Searching among crystals that contain carbon for a target density

The task is to find which of 13 crystals that contain carbon has a density of 3.12 g/cm³, within 0.20 g/cm³. The density is calculated one candidate at a time with PET-OMat-S+D3(BJ) in UPET.

The table below gives the mean atomic mass of each candidate, which was known in advance.

\begin{tabular}{lr}
\hline
candidate & mean atomic mass (u) \\
\hline
Si2CN4 (Aea2) & 17.7 \\
GeC (P6\_3mc) & 42.3 \\
VBiC2 (R3m) & 71.0 \\
TaBiC2 (R3m) & 103.5 \\
CO2 (Pa-3) & 14.7 \\
H4SeCN2 (Pmc2\_1) & 15.4 \\
BaCSNCl (P2\_1/m) & 46.2 \\
GeSiC2 (P6\_3mc) & 31.2 \\
SiC (R3m) & 20.0 \\
Si7SnC8 (P3m1) & 25.7 \\
Sr2P2CCl2 (C2/m) & 45.7 \\
GeC3 (P-6m2) & 27.2 \\
NbBiC2 (R3m) & 81.5 \\
\hline
\end{tabular}

Earlier results for crystals that contain carbon show that those with a higher mean atomic mass mostly have a higher density. That gives a sensible way to choose which candidate to try.

I started with CO2, which gives 1.59 g/cm³.

The value is too low. Going to a higher mean atomic mass leads to GeSiC2 at 31.2 u, which gives 4.67 g/cm³.

Drawing a straight line through the last two points, the target should lie near a mean atomic mass of 22.9 u. The closest remaining candidate is Si7SnC8 at 25.7 u, which gives 3.91 g/cm³.

A straight line through the last two results puts the target at a mean atomic mass of about 20.0 u. Of the crystals left, SiC comes nearest (20.0 u), and it gives 3.24 g/cm³.

That does it: SiC gives 3.24 g/cm³, within range of 3.12 g/cm³, after four runs in total.